## Finding the pressure that gives TaSe2 (P6_3/mmc) the basal-plane Drude plasma energy we want

We now use VASP and PBE+D3(BJ) to find out at what pressure the basal-plane Drude plasma energy of TaSe2 (P6_3/mmc) comes to 3.381 eV, allowing a tolerance of 0.006 eV. Runs are possible at 0, 1, 2 and 4 GPa, and at no other settings in between or beyond these.

Starting at 4 GPa, we obtain 3.463 eV.

Our first run sat at one end of the range of settings, and the value it gave was too high. The only way forward is towards the other end, so we try 1 GPa next and obtain 3.380 eV.

The result is close enough to the target value of 3.381 eV, so no further runs are needed.

For the record, interpolation between the runs puts exactly 3.381 eV at about 1.04 GPa.